There are 11 crystals of space group R-3 to choose from, and the target is a transverse speed of sound of 4.0 km/s, within 0.2 km/s. Each candidate gets its own PBEsol calculation in VASP. The table below lists the mean nearest-neighbour distance of each candidate, taken from earlier calculations.

\begin{tabular}{lr}
\hline
candidate & mean nearest-neighbour distance (Å) \\
\hline
Al2O3 & 1.8537 \\
CdSnO3 & 2.0947 \\
CaSnB2O6 & 1.5490 \\
MgSiO3 & 1.8178 \\
ScGaBi2O6 & 2.0831 \\
MgSnB2O6 & 1.5243 \\
La2SnPbO6 & 2.1799 \\
ZnCd3Se8 & 2.4999 \\
CsNbF6 & 2.0551 \\
MgHfB2O6 & 1.5269 \\
LaMg2TaO6 & 2.0440 \\
\hline
\end{tabular}

Among crystals of space group R-3, a larger mean nearest-neighbour distance has mostly gone together with a lower transverse speed of sound in earlier results, and that pattern guides the search. A calculation for CsNbF6 opens the search and yields 1.3 km/s. Since the value is below the target, MgSnB2O6 follows, its mean nearest-neighbour distance of 1.5243 Å being smaller. It returns 4.3 km/s. A straight line through the last two results puts the target at a mean nearest-neighbour distance of about 1.5774 Å. Of the candidates left, CaSnB2O6 comes nearest (1.5490 Å), and it gives 3.8 km/s. That matches the target of 4.0 km/s, so this crystal is the one sought.